In this exercise we ask at which share of Se replaced by Te the lattice parameter c of ZnCdSe2 (R3m) reaches 20.433 Å, within 0.070 Å. We answer it with PBEsol calculations in VASP 6.6.1. For this exercise, a calculation can be done at 0, 25, 50, 75 and 100 %, but not in between or beyond these values.

At 75 %, the first calculation gives 21.420 Å. That is too high. From one run we cannot tell which way to go, so we try 50 % next. It gives 20.996 Å. From the last two results, a straight line suggests about 17 %. So we try 25 %, the nearest available setting. The result is 20.701 Å. A straight line through the last two runs reaches the target at about 2 %. The nearest available setting is 0 %, and it gives 20.428 Å. We are within the tolerance now, and the search stops.